Biaxial strain in the (0001) plane as a control on the strain normal to the plane of NiCuSe2 (P3m1)

Using PBEsol in VASP, we look for the biaxial strain in the (0001) plane that brings the strain normal to the plane of NiCuSe2 (P3m1) to 0.92 %, within 0.20 %. Runs are available at -2, -1, +1 and +2 % and at no other setting, so the answer must be one of these.

At −2 %, our first run yields 1.85 %. The last value is too high, and a crystal that is stretched in a plane usually gets thinner across it. So we step to +1 %, where the calculation returns −0.79 %. We fit a straight line to the last two runs and read off about −0.9 %. The run at −1 %, nearest to that, gives 0.89 %. That value lies close enough to the target, 0.92 %, and we stop after three runs.